# Biaxial strain in the (001) plane as a means to set the mean nearest-neighbour distance of Na2CaOF2 (P4/mmm)

For Na2CaOF2 (P4/mmm), the mean nearest-neighbour distance is to reach 2.274 Å, within 0.001 Å. The biaxial strain in the (001) plane needed for this is found with PBEsol calculations in VASP. Runs are available only at -1, -0.5, 0, +0.5 and +1 %.

The first setting is 0 %. It gives 2.277 Å. The value is too high. The direction is not yet known. A second run at -1 % gives 2.285 Å.

A linear estimate from the last two runs puts the target near +0.38 %. The closest available setting is +0.5 %, which gives 2.274 Å. This is within the tolerance. The search ends here.